Here the search runs over 10 crystals that contain iron. The aim is a formation energy of -0.313 eV/atom, within 0.030 eV/atom, and each candidate is calculated separately with PBE+D3(BJ) in VASP. The table below lists the mean nearest-neighbour distance of each candidate, as known from earlier calculations.

| candidate | structure | mean nearest-neighbour distance (Å) |
|---|---|---|
| FeCoO4 | P2/m | 1.8750 |
| ZnFeAsCl | Cm | 2.3784 |
| Fe4TeS3 | P4mm | 2.1917 |
| Fe4Te3S | P4mm | 2.3950 |
| NbFeS4 | P-6m2 | 2.3647 |
| TaFeP2Br2 | P-6m2 | 2.4521 |
| Sr3Fe2Br2O5 | I4/mmm | 2.3060 |
| TaFeS4 | P3m1 | 2.3664 |
| FeS | P4/nmm | 2.1578 |
| VFeTe2S2 | Cm | 2.3899 |

The choice is guided by what earlier results show for crystals that contain iron: a larger mean nearest-neighbour distance usually comes with a higher formation energy. For Sr3Fe2Br2O5, the first candidate, the calculation gives a formation energy of -2.178 eV/atom. The result lies below the target. We therefore turn to a crystal with a larger mean nearest-neighbour distance, namely TaFeP2Br2 (2.4521 Å), and obtain -0.295 eV/atom. Since the result is within the tolerance, the search has found its crystal.